Finding the biaxial strain in the (0001) plane that gives Mg2ZnO3 (P-3m1) the wanted strain normal to the plane

I want to know at what biaxial strain in the (0001) plane the strain normal to the plane of Mg2ZnO3 (P-3m1) comes to 0.569 %, within 0.100 %, and I determine this from r2SCAN calculations run in the unnamed plane-wave code. Only the following settings can be run: -2.4, -1.2, +1.2 and +2.4 %.

The first run, at -2.4 %, gives 1.184 %. The value so far is too high. Since a crystal that is stretched in a plane usually gets thinner across it, I moved to +1.2 %, which gave -0.593 %. A linear estimate from the last two points puts the target near -1.2 %. I ran the closest setting, -1.2 %, and got 0.588 %. The result is within tolerance of the target, so no further runs are needed. Total: three runs.